### Finding the biaxial strain in the (110) plane that gives NbRh3 (Cu3Au type) a target strain normal to the plane

At what biaxial strain in the (110) plane does the strain normal to the plane of NbRh3 (Cu3Au type) come to 0.95 %, within 0.20 %? To find out, we ran HSE06 calculations in the unnamed code at several settings. The calculations can only be carried out at -3, -1.5, +1.5 and +3 %, so the answer has to come from among these settings.

A first run at +3 % comes out at −1.58 %. Our current value is too low. Physics points the way here: a crystal that is stretched in a plane usually gets thinner across it. Following that, we moved to −1.5 % and obtained 0.98 %. This meets the tolerance, and the search is finished. Between the runs, the value of 0.95 % would be hit exactly at around −1.45 %.